The question here is which of 15 crystals of space group P4/mmm that contain chlorine has a mean nearest-neighbour distance of 2.575 Å, within 0.030 Å, with the mean nearest-neighbour distance calculated for one candidate at a time at the PBE level in VASP.

The mean atomic mass of every candidate is already known and is listed in the following table.

```json
[
  {"candidate": "Na6BrClO2", "mean atomic mass (u)": 28.5},
  {"candidate": "Cs2CdPbCl6", "mean atomic mass (u)": 79.8},
  {"candidate": "K2WCl2F4", "mean atomic mass (u)": 45.4},
  {"candidate": "CsSnBr2Cl", "mean atomic mass (u)": 89.4},
  {"candidate": "RbKCd2Cl6", "mean atomic mass (u)": 56.2},
  {"candidate": "Mg2CdAsCl3", "mean atomic mass (u)": 48.9},
  {"candidate": "LiAgBrCl", "mean atomic mass (u)": 57.5},
  {"candidate": "Na2ClF", "mean atomic mass (u)": 25.1},
  {"candidate": "CsCaI2Cl", "mean atomic mass (u)": 92.4},
  {"candidate": "MgVPCl", "mean atomic mass (u)": 35.4},
  {"candidate": "Au2BrCl", "mean atomic mass (u)": 127.3},
  {"candidate": "K2ReCl2F4", "mean atomic mass (u)": 45.7},
  {"candidate": "Ca6AsPCl6", "mean atomic mass (u)": 39.9},
  {"candidate": "K5NCl2", "mean atomic mass (u)": 35.0},
  {"candidate": "CsPbI2Cl", "mean atomic mass (u)": 125.9}
]
```

For crystals of space group P4/mmm that contain chlorine, earlier results show that the mean atomic mass and the mean nearest-neighbour distance mostly rise together, with a higher mean atomic mass usually coinciding with a larger mean nearest-neighbour distance, and the search made use of this.

The search starts with Cs2CdPbCl6, for which the calculation gives 2.931 Å. Too high a result leads next to MgVPCl, whose mean atomic mass of 35.4 u is lower, and the calculation gives 2.559 Å. As this result meets the target within the tolerance, this crystal is the one being looked for, and the search was complete after two runs.